# Screening indium-doped crystals that contain germanium for a target change in volume per atom

Which of 8 indium-doped crystals that contain germanium has a change in volume per atom of 1.88 %, within 0.09 %? We calculate the change in volume per atom for one candidate at a time with r2SCAN in VASP 6.6.1.

Earlier calculations provide the following values of the distance to the site's neighbours for the candidates.

\begin{tabular}{lrrr}
\hline
candidate & crystal structure & defect & mean distance to neighbours (Å) \\
\hline
Si5GeSnC5 & R3 & In-doped, cell of 24 atoms & 2.160 \\
ZrGeO4 & I4\_1/a & In-doped, cell of 24 atoms & 2.035 \\
Pt4SiGe & Cmmm & In-doped, cell of 24 atoms & 2.651 \\
HfGeSn2O8 & Immm & In-doped, cell of 24 atoms & 2.137 \\
ZnGeO3 & R3c & In-doped, cell of 40 atoms & 2.075 \\
Si3GeC2 & Cm & In-doped, cell of 24 atoms & 2.177 \\
Sc4Ge3 & I-43d & In-doped, cell of 28 atoms & 2.960 \\
Si3Ge3N8 & R3 & In-doped, cell of 28 atoms & 2.064 \\
\hline
\end{tabular}

For indium-doped crystals that contain germanium, earlier results indicate that the distance to the site's neighbours and the change in volume per atom mostly move in opposite directions. The search therefore picks candidates by their distance to the site's neighbours.

A calculation on In-doped HfGeSn2O8 opens the search and returns 1.41 %. Since the value is too low, the next choice is In-doped ZrGeO4, with a smaller distance to the site's neighbours of 2.035 Å. The calculation returns 3.95 %. Too high, so we turn to In-doped ZnGeO3, whose distance to the site's neighbours of 2.075 Å is larger. It gives 3.41 %. No untried candidate has distance to the site's neighbours between 2.075 Å and 2.137 Å, which is where the results and the search rule place the wanted crystal. The search therefore ends here. The closest value comes from In-doped HfGeSn2O8, with 1.41 %.